Here we're looking for the strain along [001] under uniaxial stress that gives Ba4CaZr5O15 (Cmmm) a density of 5.696 g/cm³, within 0.007 g/cm³. The calculations are done with PBE in the unnamed code. The runs are limited to -2, -1, 0, +1 and +2 %, with nothing in between.

At −1 %, the result is 5.759 g/cm³. The value so far is too high, and we know that stretching a crystal usually lowers its density. That points us to +1 %, which gives 5.692 g/cm³. That lands inside the tolerance around the target of 5.696 g/cm³, so we stop.